### Adjusting biaxial strain in the (100) plane to reach a target mean nearest-neighbour distance for RhIrO4 (Cmmm)

This section determines the biaxial strain in the (100) plane for which the mean nearest-neighbour distance of RhIrO4 (Cmmm) is 1.9784 Å within 0.0009 Å. All runs use PW91 in SIESTA 5.4.2. Runs are available at -2, -1, 0, +1 and +2 % and at no intermediate or further settings.

A first run at −1 % results in 1.9596 Å. So far the result is too low. From physics, stretching a crystal usually moves its atoms apart. Accordingly, 0 % was run next, and it gave 1.9695 Å. The straight line through the two most recent results crosses the target at about +0.9 %. At +1 %, the nearest setting available, the result is 1.9760 Å. The change was in the right direction but too small. Going further, to +2 %, gives 1.9804 Å. The search ends without a setting that fits. Between +1 % and +2 %, two neighbouring settings, the result passes 1.9784 Å, yet neither is close enough. The best is +2 % at 1.9804 Å. Interpolating linearly gives about +1.5 % for the target.

The table below lists all runs described above in the order in which they were carried out.

```
strain (%),mean nearest-neighbour distance (Å)
-1,1.9596
0,1.9695
1,1.9760
2,1.9804
```